The mean nearest-neighbour distance of Cu2ZnSnS4 (I-4) as a function of biaxial strain in the (001) plane, with a search for a target value

Here I determine, with PBEsol calculations in GPAW 26.7.0, the biaxial strain in the (001) plane at which Cu2ZnSnS4 (I-4) has a mean nearest-neighbour distance of 2.311 Å within 0.001 Å. I can give results for -0.8, 0, +0.8 and +1.6 % only, since these are the settings at which runs are possible.

The first run, at 0 %, gives 2.306 Å.

So far the result is too low, and stretching a crystal usually moves its atoms apart. I therefore tried +0.8 % next and got 2.311 Å.

It meets the target of 2.311 Å within the tolerance, so I made no further runs.